**A search among crystals of space group Cm for a given effective electron mass**

To find a crystal among 9 crystals of space group Cm whose effective electron mass equals 0.34 mₑ within 0.01 mₑ, we calculated the effective electron mass candidate by candidate using PBEsol in VASP. The candidates and their band gap, taken from earlier calculations, are summarised in the following table.

```
candidate,band gap (eV)
MgZn5O6,1.04
NaAsSe2,0.67
Cd4Te2SeS,0.40
YAl3PN3,1.17
Mg5PbSe3S3,2.00
Si4GeSn2PbO16,1.53
SiGe2Sn3N8,0.68
Zn4TeSeS2,0.88
BaSr3Sn2O8,2.82
```

Among crystals of space group Cm, earlier results indicate that a larger band gap is mostly accompanied by a larger effective electron mass. This relation was used to select the next candidate. The first candidate, NaAsSe2, gives an effective electron mass of 0.13 mₑ. The value falls short of the target, and we therefore selected Mg5PbSe3S3, whose band gap of 2.00 eV is larger. Its calculation gives 0.34 mₑ. With agreement within the tolerance, this crystal is the one sought, found after two runs.